## Solution sheet: minimum direct gap of crystals of space group I-42m

Among 10 crystals of space group I-42m, which one has a minimum direct gap of 2.995 eV, within 0.080 eV? Calculations with r2SCAN in VASP 6.6.1 check one candidate at a time. The volume per atom of every candidate is known from earlier calculations. Here they are.

| candidate | volume per atom (Å³) |
|---|---|
| Na2SrGeS4 | 24.0 |
| Ga4As3P | 22.1 |
| ZrCdCu2Se4 | 24.6 |
| BaSrZr2O6 | 14.4 |
| Zr2InAgO6 | 12.9 |
| In4GeP2Te | 29.0 |
| NaLaTi2O6 | 11.5 |
| Al4CN2O | 10.8 |
| KTi2BiO6 | 11.8 |
| Al3InP4 | 21.6 |

We choose by volume per atom. For crystals of space group I-42m, a larger volume per atom has mostly gone with a smaller minimum direct gap.

1. Start with In4GeP2Te. The result is 0.299 eV.
2. Below the target. The next candidate, Zr2InAgO6, has a smaller volume per atom of 12.9 Å³. It gives 1.696 eV.
3. The result is below the target. We pick a crystal with a smaller volume per atom. This is Al4CN2O, at 10.8 Å³. It gives 3.020 eV.

This is the crystal we were looking for.